### Searching crystals that contain manganese for a target mean nearest-neighbour distance

The aim is to find, among 15 crystals that contain manganese, a crystal with a mean nearest-neighbour distance of 2.0503 Å, accepted within 0.0300 Å. Each candidate is calculated separately with PET-OMat-S, using UPET.

The search is guided by the mean atomic mass, which is known for each candidate and listed here.

| candidate | mean atomic mass (u) |
|---|---|
| MnFeNiPt (P4mm) | 91.14 |
| MnPtP (half-Heusler) | 93.66 |
| MnCrSbP (P3m1) | 64.92 |
| Mn3Fe2Co3 (Pmmm) | 56.66 |
| Mn3Co2PtSb3 (P3m1) | 93.67 |
| Ti3NbMn4 (C2/m) | 57.03 |
| MnSnO3 (R3c) | 44.33 |
| YMn2Al3 (P6/mmm) | 46.62 |
| MnZnCdS3 (Imm2) | 54.82 |
| MnCoTe2 (P-3m1) | 92.27 |
| TiNbMn2O8 (Cmmm) | 31.55 |
| MnGa4FeO8 (F-43m) | 36.98 |
| MnO2 (rutile) | 28.98 |
| MnO2 (Fd-3m) | 28.98 |
| LiMnBe3Au3 (R3) | 84.98 |

Among crystals that contain manganese, a higher mean atomic mass has mostly gone with a larger mean nearest-neighbour distance in earlier results. This trend guides the choice of candidates.

For the first candidate, Mn3Fe2Co3, the calculation gives 2.4733 Å.

The last result exceeds the target, so MnO2 (Fd-3m) is calculated next, with a lower mean atomic mass of 28.98 u. It gives 1.9409 Å.

From the last two points, a straight line predicts a mean atomic mass of roughly 34.67 u. The nearest remaining crystal is MnGa4FeO8, with 36.98 u. It yields 2.0331 Å.

With this result inside the tolerance, the crystal is identified, and the workflow stops after three runs.